Calculations with LDA, run in the unnamed plane-wave code, are used to find the uniaxial strain along z that gives YN (rock salt) a volume per atom of 14.33 Å³ within 0.03 Å³. Runs may be made at -3, -2.5, -2, -1.5, -1, 0, +0.5, +1.5, +2 and +2.5 %. No other settings are possible.

The first run, at 0 %, gives 14.00 Å³.

It is known that stretching a crystal usually gives it more volume. With the current value too low, this points to +2.5 % as the next setting, which gives 14.35 Å³. This is within the tolerance, and the search ends here.